Target: an effective electron mass of 0.736 mₑ, within 0.020 mₑ. Candidates: 10 crystals that contain oxygen. I calculate them one by one with PBEsol, in VASP. Earlier calculations give the band gap of each candidate:

```
candidate,structure,band gap (eV)
LiNbZnO4,P4_122,2.87
CaTiMoO6,P312,2.69
Ta2MnSnO8,C2/m,0.82
CsCdAs3O6,R3,2.49
LiNbSO2,Cc,0.71
Si2GeO6,C2/c,3.63
NaO,P-62m,1.82
Pb2SbPO6,Pmm2,0.70
K4ZnCd3O6,P1,0.76
Si3SnO8,Fmm2,3.47
```

Previous results for crystals that contain oxygen link band gap and effective electron mass. Those with a larger band gap mostly have a larger effective electron mass, and I choose on that basis.

First candidate: Pb2SbPO6. Result: 0.356 mₑ. Too low a result was obtained, and the next candidate, NaO, was picked for its larger band gap of 1.82 eV. Its result is 0.716 mₑ. That is the crystal sought. I needed two runs to find it.